The search covers 10 crystals of space group C2/m that contain chlorine, with the goal of a mean nearest-neighbour distance of 2.651 Å within 0.020 Å. One candidate at a time is calculated with PET-MAD-S 1.6+D3(BJ), run in UPET 0.3.1.

The mean atomic mass is already known for each candidate and is listed in the following table.

| candidate | mean atomic mass (u) |
|---|---|
| AuBiCl4 | 91.3 |
| LiBiCl4 | 59.6 |
| ScAuCl4 | 64.0 |
| Bi4AsTe4Cl | 145.7 |
| CaMg3Cl8 | 33.0 |
| NbS2Cl2 | 45.6 |
| Ti3Br2Cl4F6 | 37.3 |
| MgZnCl4 | 38.6 |
| CdHgCl4 | 75.8 |
| NbCl4 | 46.9 |

Earlier results for crystals of space group C2/m that contain chlorine show that those with a higher mean atomic mass mostly have a larger mean nearest-neighbour distance. This trend guides the choice of the next candidate.

The first candidate is MgZnCl4, and its mean nearest-neighbour distance comes out as 2.469 Å.

As the result falls short of the target, we turn to a crystal with a higher mean atomic mass, namely ScAuCl4 (64.0 u), which yields 2.521 Å.

Since the last result is too low, CdHgCl4 is chosen next for its higher mean atomic mass of 75.8 u. The calculation gives 2.651 Å.

This crystal meets the requirement, and the search is complete after three runs.